### Searching over thickness of a film with (100) faces for a target mean nearest-neighbour distance in TiMo (Cmmm)

Our question: at what thickness of a film with (100) faces does the mean nearest-neighbour distance of TiMo (Cmmm) reach 2.5637 Å, within 0.0020 Å? We answer it with PET-OMat-S calculations in UPET 0.3.1. The available settings are 4.8, 6.4, 7.9 and 9.5 Å. No values in between can be computed here.

We begin with a run at 9.5 Å. It returns 2.5989 Å.

We started at the extreme setting. The value was too high. So we can only move in one direction, and 6.4 Å comes next. It gives 2.5695 Å.

That step helped, but not enough. We take the next one in the same direction, to 4.8 Å. It returns 2.5651 Å.

That is within the tolerance, so the search ends.